Goal: a lattice parameter a of 5.2825 Å for CoNiPt2Si4 (Pm), within 0.0050 Å, by choice of pressure. The runs are done with rev-vdW-DF2 in CP2K 2026.2. Only the settings 0, 1.5, 3 and 6 GPa are available for runs.

Starting at 0 GPa gives 5.3205 Å. So far the result is too high. We know that pressure usually shortens the lattice parameters. This points to 1.5 GPa as the next setting, which gives 5.3075 Å. From the last two runs, a linear estimate gives roughly 4.4 GPa. The nearest setting is 3 GPa, with a result of 5.2955 Å. A straight line through the last two runs reaches the target at about 4.6 GPa. The nearest available setting is 6 GPa, which gives 5.2724 Å. The search ends without a setting inside the tolerance. The results for 3 GPa and 6 GPa, which are neighbours, enclose the target of 5.2825 Å. Of these, 6 GPa comes closest with 5.2724 Å. Drawing a straight line between them gives about 4.7 GPa for the target.